# Looking through crystals that contain silicon for the right density

The task is to pick out, from 12 crystals that contain silicon, one with a density of 4.6 g/cm³ within 0.3 g/cm³. The candidates are calculated singly with PW91 in Quantum ESPRESSO 7.5. Here is the mean atomic mass of each candidate, which we already know:

| candidate | structure | mean atomic mass (u) |
|---|---|---|
| SiC | wurtzite | 20.0 |
| SiC | WC type | 20.0 |
| V3Si | Pm-3n | 45.2 |
| SiC | R3m | 20.0 |
| TiMoSi2 | Pmmm | 50.0 |
| CoSi2 | fluorite | 38.4 |
| SiO2 | P3_221 | 20.0 |
| Al2Ru3Si | P-3m1 | 64.2 |
| W2Si3Ge | Amm2 | 87.4 |
| PtSi | P2_13 | 111.6 |
| VSi2 | I4/mmm | 35.7 |
| Mo2Si3Ge | Amm2 | 58.1 |

For crystals that contain silicon, past results suggest that a higher density usually comes with a higher mean atomic mass. We pick candidates with that in mind.

1. The search opens with W2Si3Ge. Its density is 10.3 g/cm³.
2. Too high. Going to a lower mean atomic mass, we tried VSi2 (35.7 u) and got 4.6 g/cm³.

With that, we have found the crystal we wanted, and no further candidates need checking.